A crystal with the wanted elastic constant C13 among crystals that contain sulfur

Goal: find which of 11 crystals that contain sulfur has an elastic constant C13 of 55.12 GPa, within 1.00 GPa. Candidates are calculated one at a time with PBE in VASP 6.6.1. Earlier calculations give the following volume per atom for the candidates:

\begin{tabular}{lr}
\hline
candidate & volume per atom (Å³) \\
\hline
Zn3HgS4 (P3m1) & 21.8 \\
NaSbSeS (R3m) & 24.8 \\
ZnCdSeS (R3m) & 24.8 \\
Zn4TeSe2S (P3m1) & 24.2 \\
NaCu3SO (R3m) & 19.0 \\
ZnCd3Se3S (R3m) & 27.2 \\
Mg2TeS (R3m) & 28.3 \\
NaAgS (I4/mmm) & 28.4 \\
Mg3HgSeS3 (P3m1) & 24.9 \\
ScAgS2 (R3m) & 21.1 \\
PdS (P4\_2/mmc) & 19.3 \\
\hline
\end{tabular}

Earlier results for crystals that contain sulfur show that those with a larger volume per atom mostly have a lower elastic constant C13. This guides the choice.

Run 1, PdS: 92.90 GPa.

Above target. The next candidate, Mg3HgSeS3, has a larger volume per atom of 24.9 Å³ and gives 34.98 GPa.

Below target. The next candidate, Zn3HgS4, has a smaller volume per atom of 21.8 Å³ and gives 39.47 GPa.

The value falls short, so we choose a smaller volume per atom. ScAgS2, with 21.1 Å³, gives 48.54 GPa.

With all four runs done, the search has not reached its target of 55.12 GPa. The volume per atom sought should fall between 19.3 Å³ and 21.1 Å³, as the results and the search rule indicate, but the untried candidates all lie outside that range. The closest value, 48.54 GPa, belongs to ScAgS2.